Candidates: 11 crystals that contain hafnium. Target volume per atom: 9.680 Å³, within 0.500 Å³. Method: LDA in Quantum ESPRESSO 7.5, one candidate at a time.

The table below gives the known mean atomic mass of each candidate.

| candidate | mean atomic mass (u) |
|---|---|
| ZrHfCN (R3m) | 73.9 |
| HfB (rock salt) | 94.7 |
| Hf3VN4 (Imm2) | 80.3 |
| Zr2HfTiO8 (I-4) | 44.7 |
| HfMoC (P3m1) | 95.5 |
| HfBN2Cl (I-4m2) | 50.6 |
| HfTi3B8 (P6/mmm) | 34.0 |
| HfTeS (P3m1) | 112.7 |
| Ca2ZrHfO6 (P4/mmm) | 44.6 |
| HfNbCN (R3m) | 74.4 |
| ZrHfSe4 (Pmmn) | 97.6 |

Earlier results cover crystals that contain hafnium. In these, the volume per atom is mostly larger where the mean atomic mass is higher. The search uses this as a guide.

ZrHfSe4 is calculated first. It gives 22.612 Å³. The value lies above the target. A candidate with a lower mean atomic mass is needed. HfTi3B8, at 34.0 u, gives 8.575 Å³. A straight line through the last two results points to a mean atomic mass of roughly 39.0 u. Among those left, Ca2ZrHfO6 is nearest with 44.6 u. Its result is 13.169 Å³. The search ends without a match. Based on the results so far and the rule that guided the search, the wanted crystal should have a mean atomic mass between 34.0 u and 44.6 u. No untried candidate falls in that range. The closest result was that of HfTi3B8, at 8.575 Å³.